Mean nearest-neighbour distance of SnSb2Te4 (R-3m) as a function of biaxial strain in the (0001) plane

LDA calculations in CP2K locate the biaxial strain in the (0001) plane that gives SnSb2Te4 (R-3m) a mean nearest-neighbour distance of 3.0162 Å, within 0.0030 Å. We can run calculations only at -2.4, -1.2, 0, +1.2 and +2.4 %.

Starting at 0 %, the result is 3.0397 Å.

The current result is too high, and stretching a crystal usually moves its atoms apart. The search therefore tries −1.2 % next and obtains 3.0265 Å.

A linear estimate from the last two results points to roughly −2.1 %, so the next run goes to −2.4 %, the closest available setting, and returns 3.0155 Å.

The result lies within the tolerance, which ends the search after three runs.

The table below lists every run described above, in the order we made them.

\begin{tabular}{lr}
\hline
strain (\%) & mean nearest-neighbour distance (Å) \\
\hline
0 & 3.0397 \\
-1.2 & 3.0265 \\
-2.4 & 3.0155 \\
\hline
\end{tabular}